# Finding the pressure that gives TiMoS4 (P-6m2) a chosen density of states at the Fermi level

Using VASP with r2SCAN+rVV10, we search for the pressure at which TiMoS4 (P-6m2) reaches a density of states at the Fermi level of 0.21 states/eV per atom, within 0.01 states/eV per atom. These calculations start from structures that had been relaxed with PBE+D3(BJ), not with the method used for the values themselves. Calculations are available only at the following settings: 0, 2, 4 and 6 GPa.

The first run, at 0 GPa, gives 0.17 states/eV per atom. Since the first run already sat at one end of the range of settings and its value was too low, the remaining candidates all lie on one side of it. Of these, 4 GPa comes next, and it gives 0.25 states/eV per atom. A straight line through the last two runs reaches the target at about 2.0 GPa. The nearest available setting is 2 GPa, which gives 0.21 states/eV per atom. The search therefore ends after three runs, since the result is within the tolerance.